# Searching crystals that contain gallium for a target maximum zone-centre phonon frequency without LO shift

We want to find, among 12 crystals that contain gallium, one with a maximum zone-centre phonon frequency without LO shift of 235 cm⁻¹, give or take 20 cm⁻¹. Candidates are calculated one after another with PET-OMat-S in UPET.

Earlier calculations give the following mean nearest-neighbour distances for the candidates.

```
candidate    structure  mean nearest-neighbour distance (Å)
LuGa2InO6        P-3m1                                2.014
Sc4Ga3N7          C2/m                                2.114
YSc4GaN6            Cm                                2.200
Ga4InP5            R3m                                2.396
TiGa3In2Sb6       Pmm2                                2.733
Ga2CdS4           Cccm                                2.391
NaLiGa8           C2/m                                2.689
Sc5Ga2N7          R-3m                                2.219
Ga7SbAs6         I-4m2                                2.513
Ga5AsN4            R3m                                2.019
Al2GaAs3          Cmcm                                2.496
AlGa2Sb3         I-4m2                                2.693
```

Earlier results for crystals that contain gallium show that those with a larger mean nearest-neighbour distance mostly have a lower maximum zone-centre phonon frequency without LO shift, which guides the choice.

1. A first calculation, for Ga4InP5, yields a maximum zone-centre phonon frequency without LO shift of 372 cm⁻¹.
2. This is above the target, so we move to a crystal with a larger mean nearest-neighbour distance, namely Ga7SbAs6 (2.513 Å), which gives 261 cm⁻¹.
3. The result is too high. Choosing a larger mean nearest-neighbour distance, we take NaLiGa8, whose mean nearest-neighbour distance is 2.689 Å, and get 237 cm⁻¹.

This crystal is the one sought, which ends the search after three runs.